Among 13 films with (001) faces, we calculate the electron affinity of one candidate at a time with HSE06@PBE in GPAW, looking for one within 0.1 eV of 1.9 eV. The atomic positions and cell shapes come from an earlier relaxation with PBE. Earlier calculations already give the band gap of each candidate, as listed below.

```
candidate     crystal structure                     film  band gap (eV)
PbTe(001)             rock salt                    9.8 Å           1.23
LuTaO4(001)                P2/c                    5.2 Å           5.04
NaBr(001)             rock salt                   12.1 Å           5.28
Si(001)                 diamond         20.5 Å, H-capped           1.46
CaSe(001)             rock salt                    8.9 Å           3.44
NaBiSe2(001)              Fd-3m                    6.0 Å           2.30
AlBiO3(001)                C2/m                   13.5 Å           2.81
ZnP2(001)                P2_1/c                    3.7 Å           1.45
CsBSe3(001)              P2_1/c                    6.1 Å           2.53
ZrHfO4(001)              P2_1/c                    5.4 Å           5.23
CsGaS2(001)                C2/c                    8.3 Å           3.61
MgCdS2(001)                   –  10 Å, Cd at the surface           1.16
KF(001)               rock salt                   10.8 Å           7.10
```

Among films with (001) faces, a larger band gap has mostly gone together with a smaller electron affinity in earlier results. That helps decide which candidate to try. The first candidate is KF(001), with an electron affinity of 0.7 eV. The result is below the target, so we turn to a crystal with a smaller band gap, namely ZrHfO4(001) (5.23 eV), which gives 2.7 eV. The linear estimate from the last two results is a band gap of about 5.98 eV. That makes NaBr(001), with 5.28 eV, the nearest remaining match, and it gives 2.0 eV. So this is the crystal we set out to find, and it took three runs to get there.